## The band gap of Se2C (Pnma) as a function of pressure

We search for the pressure that brings the band gap of Se2C (Pnma) to 2.094 eV, with a tolerance of 0.070 eV. Each run uses HLE17 in VASP 6.6.1. These calculations start from structures relaxed with HSE06+D3. The choice of settings is limited to 0, 2, 4 and 8 GPa.

At 0 GPa, the first calculation yields 2.748 eV.
The first result, taken at an end of the range, was too high. This leaves only one direction open. Running with 4 GPa gives 1.740 eV.
A straight line through the last two runs reaches the target at about 2.6 GPa. The nearest available setting is 2 GPa, which gives 2.118 eV.
The deviation from the target of 2.094 eV is within the tolerance, so no further runs are needed.